The aim is to find the biaxial strain in the (0001) plane at which the in-plane stress of SiGe6Sn3 (R3m) reaches 0.718 GPa, within 0.100 GPa. This is determined by calculations with LDA in SIESTA. No settings other than -1, -0.5, +0.5 and +1 % are accessible in the calculations.

An initial calculation at -1 % resulted in -1.457 GPa.

It is known that more stretching needs more tensile stress. Because the current value is too low, -0.5 % was chosen next, and it yielded -0.717 GPa.

A straight line through the last two runs reaches the target at about +0.47 %. The nearest available setting, +0.5 %, gave 0.686 GPa.

The target of 0.718 GPa is thereby met within the tolerance, and the search was stopped.